Among 11 films with (110) faces that contain nitrogen, we seek one with a band gap of 0.891 eV to within 0.040 eV, calculating the band gap with PBE in VASP for one candidate at a time.

Earlier calculations provide the mean nearest-neighbour distance for every candidate, as summarised in the following table.

```
candidate	crystal structure	film	mean nearest-neighbour distance (Å)
LiPN2(110)	I-42d	9.7 Å	1.719
Hf2CN(110)	P4/mmm	4.6 Å	2.207
Sc4AlN5(110)	I4/mmm	4.5 Å	2.079
Fe2NiNO(110)	I4mm	7.9 Å	1.940
HfTiCN(110)	P4/mmm	8.9 Å	2.142
Zr2TiN3(110)	I4/mmm	9.0 Å	2.140
TiN(110)	rock salt	7.5 Å	2.027
In3P2N(110)	–	13 Å, N at the surface	2.380
InAlN2(110)	I-42d	6.7 Å	1.914
InN(110)	zinc blende	7.1 Å	2.129
YSc2AlIn2N6(110)	–	10 Å, Al at the surface	2.116
```

Earlier results for films with (110) faces that contain nitrogen indicate that those with a larger mean nearest-neighbour distance mostly have a smaller band gap, and this trend guides the choice of candidates. We begin with YSc2AlIn2N6(110), for which the band gap is 0.524 eV. Since the result lies below the target, the next candidate should have a smaller mean nearest-neighbour distance. The choice is TiN(110) (2.027 Å), giving 0.000 eV. With TiN(110), the result diverges from the target despite the rule of thumb, suggesting that factors other than the mean nearest-neighbour distance also play a role. The search goes on. Since the result lies below the target, the next candidate should have a smaller mean nearest-neighbour distance. The choice is InAlN2(110) (1.914 Å), giving 0.908 eV. As this matches the target within the tolerance, the crystal sought has been found and the search terminates.